**Al5GaAs6 (Pmm2): setting the mean nearest-neighbour distance by changing the strain along [010] under uniaxial stress**

The target is a mean nearest-neighbour distance of 2.4588 Å for Al5GaAs6 (Pmm2), with a tolerance of 0.0001 Å. The strain along [010] under uniaxial stress is varied, and each setting is calculated with PET-OMAD-S in UPET. Only the values -1, 0, +1 and +2 % can be sampled in the calculations.

We start at +2 %. The result is 2.4591 Å.

The value so far is too high. We know that stretching a crystal usually moves its atoms apart. The next run therefore used +1 %. It gave 2.4588 Å. This result lies close enough to the target of 2.4588 Å. The search stops after two runs.